Finding the strain along [100] under uniaxial stress at which TiO2 (I4_1/amd) reaches a given static permittivity

Using PBEsol in the unnamed code, we search for the strain along [100] under uniaxial stress at which the static permittivity of TiO2 (I4_1/amd) lies within 1 of 59. Only the settings -0.75, 0, +0.75 and +1.5 % are open to calculation, so the search proceeds over this list alone.

We begin at 0 % and obtain 51. The value is below the target. Since one run alone does not show the direction, we try -0.75 % next and obtain 48. The straight line through the two latest runs meets the target at about +2.00 %. Taking the nearest available setting, +1.5 %, we find 59. Since this is close enough to the target of 59, no further runs are needed.